Screening films that contain fluorine by ionisation energy

Target: an ionisation energy of 10.1 eV, within 0.2 eV, among 11 films that contain fluorine. Candidates were calculated one by one with HSE06@PBE in GPAW. Before the calculations, the structures were relaxed using PBE.

Previous calculations provide the band gap for every candidate, listed below.

```
candidate     crystal structure                              film  band gap (eV)
Cs2IF(11-20)               R-3m                             4.8 Å           4.46
Ca2HF3(111)                   –            13 Å, H at the surface           5.67
LuF3(10-10)               P-3m1                            13.4 Å           9.50
MgZnF4(100)             P-42_1m                             9.5 Å           6.91
CaHF(110)          half-Heusler                             9.7 Å           4.87
CaF2(010)                  Pnma                             7.3 Å           8.65
Si4F(111)                     –  13 Å, H-capped, F at the surface           1.50
LaOF(110)          half-Heusler                             6.1 Å           4.80
CaClF(11-20)           P6_3/mmc                             7.8 Å           6.85
SnF2(001)              P4_12_12                            10.6 Å           4.37
Ca2ClF3(111)                  –           13 Å, Cl at the surface           6.82
```

Earlier results for films that contain fluorine suggest that the ionisation energy is mostly higher where the band gap is larger, and the search uses this as a guide.

Starting with Cs2IF(11-20), we obtain 5.8 eV.

That is too low, so next is a crystal with a larger band gap: CaF2(010), at 8.65 eV. It gives 9.8 eV.

A straight line through the last two results puts the target at a band gap of about 8.96 eV. Of those left, LuF3(10-10) comes nearest (9.50 eV), and it gives 11.2 eV.

The search ends without a match. Judging by the results so far and the rule that guided the search, the crystal sought should have a band gap between 8.65 eV and 9.50 eV, but none of the untried candidates falls within that range. The closest result was that of CaF2(010), at 9.8 eV.